Calculations with optB86b-vdW in VASP are used to find the thickness of a film with (110) faces at which the maximum atomic spin moment of MnCo (CsCl type) is 3.164 μB, within 0.002 μB. The calculations were performed on structures relaxed beforehand with PBEsol. Calculations can be carried out only at 4, 6, 7.9 and 9.9 Å.

At 7.9 Å, the first calculation yields 3.160 μB. The first result lies below the target, but the direction in which to proceed cannot be inferred from one run. At 6 Å, the value is 3.145 μB. The value moved away from the target. Reversing direction, the run at 9.9 Å gives 3.165 μB. This value meets the target of 3.164 μB within the tolerance, and no further run is needed.